The question here is what strain along [001] under uniaxial stress brings the volume per atom of HfPtS4 (P2/m) to 18.742 Å³, within 0.020 Å³. Runs with LDA in SIESTA 5.4.2 are used to find it. Within this data set, results can only be looked up at -4.5, -3, -1.5 and 0 %.

The search starts at 0 %, where the result is 18.899 Å³.

The value so far is too high. Since stretching a crystal usually gives it more volume, the next run uses -1.5 %, which gives 18.742 Å³. This is within the tolerance, and the search ends after two runs.